**Adjusting the band gap of TiSiC2 (P3m1) by varying the biaxial strain in the (0001) plane**

The task is to find the biaxial strain in the (0001) plane at which TiSiC2 (P3m1) has a band gap of 1.26 eV, allowing a deviation of 0.01 eV. To do so, we perform calculations with optB88-vdW in SIESTA. The geometry of each crystal was fixed in advance by a relaxation with PBEsol. The calculations can be carried out only at the following settings: -1.5, 0, +1.5 and +3 %.

To begin with, we try 0 %, and the result is 1.20 eV. Because the value is too low and one run gives no sense of direction, we make a second run, at -1.5 %. This gives 1.09 eV. If we draw a straight line through the last two runs, it meets the target at roughly +0.8 %. We therefore take the nearest available setting, +1.5 %, and obtain 1.23 eV. We are still short of the target, although the direction is right. We therefore proceed to +3 % and find 1.26 eV. This lies within the tolerance, and we stop the search at this point.